The biaxial strain in the (001) plane that gives MgZn2O3 (Cm) a chosen in-plane stress

Runs with PET-OMat-S in UPET determine the biaxial strain in the (001) plane at which MgZn2O3 (Cm) has an in-plane stress of −1.9 GPa, within 0.4 GPa. Runs are possible at -2, -1, +1 and +2 % only.

The initial setting is +2 %, and the result is 3.8 GPa.

The value so far is too high. Since more stretching needs more tensile stress, the search moves to −1 %, which gives −2.0 GPa.

The value falls within the tolerance of the target, which ends the search.

Interpolation between the runs places exactly −1.9 GPa at about −0.95 %.